### A target transverse speed of sound among crystals of space group Pm

We ask which of 16 crystals of space group Pm has a transverse speed of sound of 4.2 km/s, within 0.1 km/s. We compute the transverse speed of sound for one candidate at a time with PBEsol in the unnamed code. The table below lists the known mean atomic mass of each candidate.

<table>
<tr><th>candidate</th><th>mean atomic mass (u)</th></tr>
<tr><td>Y3AlN4</td><td>43.7</td></tr>
<tr><td>GaIn3P4</td><td>67.3</td></tr>
<tr><td>Ti2Al3Ag3</td><td>62.5</td></tr>
<tr><td>Ge2TeSe</td><td>88.0</td></tr>
<tr><td>YAl2GaN4</td><td>33.6</td></tr>
<tr><td>Ga6Sb2AsP3</td><td>69.1</td></tr>
<tr><td>Zr2HfSi3N8</td><td>39.8</td></tr>
<tr><td>Ba4ClF7</td><td>59.8</td></tr>
<tr><td>Gd3YSc4O12</td><td>46.6</td></tr>
<tr><td>Ba4Cl5F3</td><td>65.3</td></tr>
<tr><td>SbP3</td><td>53.7</td></tr>
<tr><td>GaIn3N4</td><td>58.8</td></tr>
<tr><td>HfSi2GeO8</td><td>36.3</td></tr>
<tr><td>Al3GaP4</td><td>34.3</td></tr>
<tr><td>Mg4ZnCdO6</td><td>30.9</td></tr>
<tr><td>Al4Ga2Sb3As3</td><td>69.8</td></tr>
</table>

In earlier results for crystals of space group Pm, a higher mean atomic mass usually accompanies a lower transverse speed of sound. Candidates are chosen with this in mind.

1. The search begins with Al3GaP4. Its transverse speed of sound is 4.0 km/s.
2. The result is too low. We therefore pick a crystal with a lower mean atomic mass: Mg4ZnCdO6, at 30.9 u. It gives 4.2 km/s.

The search is complete after two runs, as this crystal meets the target within the tolerance.